Which of 10 crystals of two elements has a volume per atom of 22.088 Å³, within 0.500 Å³? We calculate the volume per atom for one candidate at a time with PBE in VASP 6.6.1.

As a guide, here is the known mean atomic mass of every candidate.

```
candidate   structure  mean atomic mass (u)
GaHg2           P-62m                   157
FeNi          WC type                    57
HfSb        CsCl type                   150
Nb5C6        P6_3/mcm                    49
Fe2Ni          I4/mmm                    57
PtRu4           P-3m1                   120
FeAu             R-3m                   126
PrTl3      Cu3Au type                   189
AlAg          WC type                    67
FeSi        NiAs type                    42
```

A guide for crystals of two elements: when the mean atomic mass is higher, the volume per atom is mostly larger. Earlier results show this.

1. PrTl3 is tried first. Its volume per atom is 28.656 Å³.
2. That is too high. So we take a crystal with a lower mean atomic mass: FeAu, at 126 u. It gives 15.297 Å³.
3. A straight line through the last two results puts the target at a mean atomic mass of about 158 u. The closest remaining candidate is GaHg2, at 157 u. It gives 24.620 Å³.
4. A linear estimate from the last two points gives a mean atomic mass of about 149 u. Of those left, HfSb comes nearest, with 150 u. It gives 22.279 Å³.

This crystal fits. No further candidate is needed.